**Selection from crystals of space group F-43m by transverse speed of sound**

This search looked among 12 crystals of space group F-43m for one with a transverse speed of sound of 4.385 km/s, within 0.090 km/s, calculating one candidate after another with PBEsol in the unnamed plane-wave code.

The table below lists the known mean atomic mass of each candidate.

\begin{tabular}{lr}
\hline
candidate & mean atomic mass (u) \\
\hline
Mg4SiGeO8 & 23.3 \\
MnCoRuSi & 60.8 \\
TiCu4Ag & 68.3 \\
HfTiAl4 & 55.7 \\
Fe2CoGe & 60.8 \\
Al6GaBP8 & 30.6 \\
TiTaAlW & 109.9 \\
NbRuMo2 & 96.5 \\
TaRhWMo & 140.9 \\
TiNiWMo & 96.6 \\
MnCoOsSi & 83.0 \\
ZrTaV4 & 79.3 \\
\hline
\end{tabular}

The choice was guided by earlier results for crystals of space group F-43m, in which a higher mean atomic mass mostly went with a lower transverse speed of sound.

The calculation for Fe2CoGe, taken first, gave 3.095 km/s. The result was too low. Next came Mg4SiGeO8, with a lower mean atomic mass of 23.3 u, which gave 5.212 km/s. By a straight line through the last two points, the target lay at a mean atomic mass of about 37.9 u. Among the remaining candidates Al6GaBP8 was nearest (30.6 u) and gave 4.420 km/s. This crystal met the target within the tolerance, so the search ended here.